### Tuning the mean nearest-neighbour distance of InBP2 (R3m) through the pressure

The aim of this part of the work was to locate the pressure for which the mean nearest-neighbour distance of InBP2 (R3m) equals 2.119 Å within a tolerance of 0.002 Å. The calculations were carried out with PBEsol in GPAW. Since runs are possible only at 0, 1.5, 3, 4.5 and 6 GPa, the answer is restricted to these values.

Starting at 4.5 GPa, we obtain 2.093 Å.

It is known that pressure usually brings the atoms closer together. As the current result was too low, this pointed to 3 GPa as the next setting, and the run there gave 2.101 Å.

Drawing a straight line through the last two points suggests that the target is reached at roughly −0.4 GPa. At the nearest available setting, 0 GPa, the calculation yields 2.118 Å.

This is close enough to the target of 2.119 Å to fall within the tolerance, which ended the search.